From 12 nitrogen-doped crystals, a crystal with a substitution energy of 4.866 eV, within 0.300 eV, is to be found. Candidates are calculated singly with PBEsol in Quantum ESPRESSO 7.5. From previous calculations, the change in volume per atom is available for each candidate. These values are given below.

```
candidate  crystal structure                                                             defect  change in volume (%)
Ti4Al2BC               P-3m1                                          N-doped, cell of 32 atoms                -0.701
Mg2ZnO3                P-3m1  N-doped, +3% biaxial strain in the (0001) plane, cell of 24 atoms                 0.414
ZrSi3O8                   C2                                          N-doped, cell of 24 atoms                 1.968
TiO2                P4_2/mnm                                          N-doped, cell of 24 atoms                 0.684
Mg5ZnO6                 C2/m                                          N-doped, cell of 24 atoms                 0.664
YClO                  P4/nmm                                          N-doped, cell of 24 atoms                 0.882
BaCaTi2O6               Amm2                                          N-doped, cell of 30 atoms                 0.432
TiMoC2                  R-3m                                          N-doped, cell of 28 atoms                -0.179
Na2PHO4                 P2_1                                          N-doped, cell of 32 atoms                 1.277
HfMoC                   P31m                                          N-doped, cell of 27 atoms                -0.423
Ta2NbC3               I4/mmm                                          N-doped, cell of 30 atoms                -0.250
Li2Fe2CS                P4mm                                          N-doped, cell of 24 atoms                -0.787
```

Earlier results for nitrogen-doped crystals show that those with a larger change in volume per atom mostly have a higher substitution energy. This is used to guide the choice of candidates. N-doped YClO is calculated first, giving 5.857 eV. This is too high, so a crystal with a smaller change in volume per atom is taken next: N-doped Mg5ZnO6, with 0.664 %. It gives 5.224 eV. From a straight line through the two latest results, a change in volume per atom of about 0.541 % is expected. Of the remaining crystals, N-doped BaCaTi2O6 (0.432 %) is nearest, giving 5.220 eV. Too high. A smaller change in volume per atom is chosen next, that of N-doped Mg2ZnO3 (0.414 %), which yields 4.986 eV. This matches 4.866 eV within the tolerance, so the search is concluded with this crystal.